We sought the share of Pd replaced by Cu at which the lattice parameter b of Co4Pd3 (C2/m) reached 2.639 Å to within 0.001 Å, using EAM calculations in LAMMPS 22 Jul 2025. The available runs covered 0, 6.67, 11.11 and 16.67 % and no other settings.

The search began at 0 %, with a result of 2.656 Å. With the first run at one end of the range and its value too high, the remaining settings all lay on one side. We ran 11.11 % next and obtained 2.644 Å. A linear estimate from the last two runs put the target near 15.7 %, so we ran at 16.67 %, the closest setting available. It gave 2.639 Å. That result lay close enough to the target of 2.639 Å, so no further runs were made.